Runs with HSE06@PBE in GPAW 26.7.0 are to find the thickness of a film with (100) faces at which the ionisation energy of MgF2 (rutile) is 11.261 eV, within 0.005 eV. Relaxation of the structures was done earlier, with PBEsol. Runs are possible only at 4.6, 6.9, 9.3 and 11.6 Å.

At 11.6 Å the result is 11.359 eV.
Since the first run already sat at an end of the range and came out too high, the search can only move the other way. 9.3 Å gives 11.358 eV.
Not yet there, so further on to 6.9 Å: 11.313 eV.
The last step helped but fell short, so 4.6 Å is next, giving 11.263 eV.
The target of 11.261 eV is met within tolerance, so the search stops here.